Aim: a crystal among 17 crystals that contain calcium with a Young's modulus of 102 GPa, within 6 GPa. Method: MACE-MPA-0 in MACE, one candidate at a time. Before starting, I collect the known formation energy of each candidate from earlier calculations in a table.

| candidate | formation energy (eV/atom) |
|---|---|
| SrCaCu2O4 (P4/mmm) | -1.8834 |
| CaMgS2 (R-3m) | -1.7752 |
| BaCaAl4Ga4 (Cmmm) | -0.3562 |
| Ca5MgSe6 (Cm) | -1.6795 |
| CaMgRh4O8 (F-43m) | -1.4433 |
| CaYMg4 (F-43m) | -0.0796 |
| Ca2LaTaO6 (C2/m) | -3.2569 |
| CaC2 (I4/mmm) | -0.0779 |
| BaCa2PbS (P4/mmm) | -1.0100 |
| CaHfSi2 (Amm2) | -0.4841 |
| Sr3CaZn2N4 (Amm2) | -0.6268 |
| CaNbNO2 (P4mm) | -2.2622 |
| CaZn3Cu2 (Cmmm) | -0.2172 |
| CsRbCa2Y2Te6 (C2/m) | -1.3516 |
| SrCa3 (Cu3Au type) | 0.0123 |
| Ca2SiGeO6 (Fm-3m) | -2.6328 |
| BaSr2Ca3Hg4 (Pm) | -0.4432 |

For crystals that contain calcium, earlier results show the formation energy and the Young's modulus mostly moving in opposite directions: a higher formation energy, a lower Young's modulus. I choose the candidates with this in mind.

I start with CaMgRh4O8. Its Young's modulus comes out as 77 GPa. The last value is too low. I continue with CaMgS2, whose formation energy of -1.7752 eV/atom is lower, and get 104 GPa. This is the crystal sought. The search is complete.